# Maximum gap near the Fermi level of gold-doped crystals: search for a set value

Task: among 12 gold-doped crystals, find one with a maximum gap near the Fermi level of 0.826 eV (tolerance 0.100 eV). Method: HSE06, in the unnamed code, one candidate per run. Change in volume per atom of the candidates, from earlier calculations:

| candidate | crystal structure | defect | change in volume (%) |
|---|---|---|---|
| ZnCdSi2P4 | I-4 | Au-doped, cell of 40 atoms | -0.77 |
| LiNbO3 | R3c | Au-doped, cell of 40 atoms | 3.23 |
| Zn3P2 | P4_2/nmc | Au-doped, cell of 40 atoms | 0.32 |
| MnNiHO3 | Cmc2_1 | Au-doped, cell of 24 atoms | 2.82 |
| Mg2CdSeS2 | Cmc2_1 | Au-doped, cell of 36 atoms | 0.06 |
| ZrO2 | P2_1/c | Au-doped, cell of 24 atoms | 0.34 |
| Ag2HgSiTe2Se2 | C2 | Au-doped, cell of 32 atoms | -0.97 |
| PbTiO3 | P4mm | Au-doped, cell of 40 atoms | 1.73 |
| LiTaO3 | R3c | Au-doped, cell of 70 atoms | -0.44 |
| Pb7Se2S5 | P-1 | Au-doped, cell of 28 atoms | -1.14 |
| Cu2AgPS4 | Pmn2_1 | Au-doped, cell of 32 atoms | 1.98 |
| BeSe | zinc blende | Au-doped, cell of 54 atoms | 1.74 |

Trend for gold-doped crystals from earlier results: larger change in volume per atom, mostly larger maximum gap near the Fermi level. The candidates are chosen accordingly.

The first candidate is Au-doped Cu2AgPS4. Its maximum gap near the Fermi level: 2.559 eV. The result exceeds the target. Next: Au-doped LiTaO3, whose change in volume per atom is smaller (-0.44 %). Result: 3.514 eV. With Au-doped LiTaO3, the result moved away from the target. The rule of thumb fails here, so change in volume per atom is not the only factor. The search continues. Since the last result is too high, the next candidate has a smaller change in volume per atom: Au-doped Pb7Se2S5, at -1.14 %, giving 0.889 eV. The result matches the target 0.826 eV, so this is the crystal looked for. The search stops after three runs.